### Search among crystals of space group I-4 for a given band gap

The 11 crystals of space group I-4 considered here are calculated one at a time with rev-vdW-DF2 in CP2K 2026.2, until one gives a band gap of 0.924 eV within 0.100 eV.

The mean nearest-neighbour distance of each candidate is known from earlier calculations and is listed below.

| candidate | mean nearest-neighbour distance (Å) |
|---|---|
| ZnCdSn2As4 | 2.572 |
| Mg2SiSnAs4 | 2.490 |
| ZnIn2Te4 | 2.744 |
| Al2CdS4 | 2.314 |
| LiZnPSe4 | 2.331 |
| LiGeBO4 | 1.600 |
| GaIn2SbAs4 | 2.612 |
| Si5GeC4 | 1.959 |
| AlGaCdS4 | 2.319 |
| Cu2ZnSnS4 | 2.341 |
| Si5GeN8 | 1.758 |

Within crystals of space group I-4, earlier work shows that a smaller band gap is mostly found together with a larger mean nearest-neighbour distance, and candidates are chosen accordingly.

The first calculation, for Mg2SiSnAs4, yields 0.794 eV. The result falls short of the target. The next candidate is therefore Cu2ZnSnS4, whose mean nearest-neighbour distance is smaller at 2.341 Å, and it yields 0.000 eV. Contrary to the rule of thumb, Cu2ZnSnS4 lies further from the target, which shows that the mean nearest-neighbour distance is not all that counts. With the result below the target, Si5GeC4 follows, having a mean nearest-neighbour distance of 1.959 Å, which is smaller. Its result is 0.946 eV. With the target of 0.924 eV met within the tolerance, the search ends here, after three runs, with this crystal.